Matching a wanted maximum zone-centre phonon frequency without LO shift within crystals that contain magnesium

This section looks for a maximum zone-centre phonon frequency without LO shift of 258.1 cm⁻¹, within 20.0 cm⁻¹, among 9 crystals that contain magnesium. We compute the maximum zone-centre phonon frequency without LO shift of each candidate separately, with PBEsol in the unnamed code. Earlier calculations provide the volume per atom for each candidate, as listed in the table.

```
candidate           structure  volume per atom (Å³)
La2MgSiO6                 R-3                 10.94
MgZnO2                  P-3m1                  9.53
RbMgF3       cubic perovskite                 13.40
Mg2Ni3O8               P6_3mc                  9.73
Mg2Sb            antifluorite                 26.76
MgRu                  WC type                 14.96
Mg2Be2TeSe3               R3m                 22.74
MgGa2GeN4                 I-4                 11.54
MgTiO3                    R-3                 10.20
```

In earlier results for crystals that contain magnesium, the volume per atom and the maximum zone-centre phonon frequency without LO shift mostly move in opposite directions. A larger volume per atom thus points to a lower maximum zone-centre phonon frequency without LO shift. This guides the choice. We start with Mg2Ni3O8. The calculated maximum zone-centre phonon frequency without LO shift is 725.9 cm⁻¹. The value exceeds the target. A larger volume per atom is called for. Mg2Sb has 26.76 Å³ and gives 186.5 cm⁻¹. The last two results suggest, on a straight line, a volume per atom of about 24.50 Å³. So Mg2Be2TeSe3 comes next, with 22.74 Å³. It gives 530.1 cm⁻¹. The search ended without a match. The results so far and the search rule place the wanted crystal at a volume per atom between 22.74 Å³ and 26.76 Å³. No untried candidate falls in that range. The closest result was that of Mg2Sb, at 186.5 cm⁻¹.